At what biaxial strain in the (0001) plane does the mean nearest-neighbour distance of GaInAsP (R3m) come to 2.527 Å (within 0.002 Å)? To find out, we ran MACE-MPA-0 calculations in MACE 0.3.16. Runs can only be done at the following settings: 0, +1.2, +2.4 and +3.6 %.

We start at 0 % and get 2.521 Å.

So far the result is too low. The physics helps here: stretching a crystal usually moves its atoms apart. Following that, we go to +2.4 %, which gives 2.537 Å.

Drawing a straight line through the last two results puts the target near +0.9 %. We run the closest setting, +1.2 %, and get 2.531 Å.

The search ends without a match. The target of 2.527 Å lies between the results for 0 % and +1.2 %, which are neighbouring settings, but neither result is within the tolerance. The closest is +1.2 % with 2.531 Å. A straight line between the two results would reach the target at about +0.7 %.

For reference, this is the full list of runs, oldest first:

```
strain (%)  mean nearest-neighbour distance (Å)
0                                         2.521
2.4                                       2.537
1.2                                       2.531
```